Calculations with MACE-MPA-0 in MACE 0.3.16, done for one candidate at a time, are used to find which of 11 crystals of space group Pm has a Debye temperature of 425 K, within 9 K.

Listed below is the mean nearest-neighbour distance for each candidate, as found in earlier calculations.

| candidate | mean nearest-neighbour distance (Å) |
|---|---|
| HfSi5N8 | 1.7553 |
| Ta2NbPN2 | 2.1864 |
| HfCdFe2Re2 | 2.6531 |
| Mg2In2HgBi | 3.1027 |
| MgZn5TeSe3S2 | 2.4444 |
| Ni2Ru2Si3Ge | 2.3863 |
| NiCu2Sn | 2.6156 |
| ReMoSbS2 | 2.4557 |
| AlGa3P2N2 | 2.0835 |
| La2LuYO6 | 2.2889 |
| GaIn5As4P2 | 2.5812 |

In earlier results for crystals of space group Pm, those with a larger mean nearest-neighbour distance were mostly the ones with a lower Debye temperature. This is used to pick the next candidate. The search begins with ReMoSbS2, which gives 303 K. Too low. Moving to a smaller mean nearest-neighbour distance, the next choice is Ta2NbPN2 (2.1864 Å), which yields 277 K. For Ta2NbPN2, the value moved the wrong way despite the mean nearest-neighbour distance, which shows that the mean nearest-neighbour distance does not decide everything. The search continues from here. With the value below the target, HfSi5N8 is tried next for its smaller mean nearest-neighbour distance of 1.7553 Å. The result is 608 K. From a linear estimate through the last two results, the target lies near a mean nearest-neighbour distance of 1.9936 Å. The closest remaining candidate is AlGa3P2N2, at 2.0835 Å, which gives 424 K. Since the result falls within the tolerance of the target, this crystal is the answer and the search ends.